**Target band gap of CuAgS (Pnma) and the corresponding strain along [010] under uniaxial stress**

The aim is to establish, by PBE calculations in VASP, the strain along [010] under uniaxial stress at which the band gap of CuAgS (Pnma) equals 0.64 eV to within 0.01 eV. Only the settings 0, +0.5, +1 and +1.5 % are available for calculation.

The initial run was made at 0 % and gave 0.55 eV.

Starting from an extreme setting produced a value that is too low, so every remaining candidate lies on the opposite side. Running +0.5 % next yields 0.60 eV.

A straight line through the last two runs reaches the target at about +0.90 %. The nearest available setting is +1 %, which gives 0.64 eV.

The target is met at +1 %, with 0.64 eV. The search took three runs.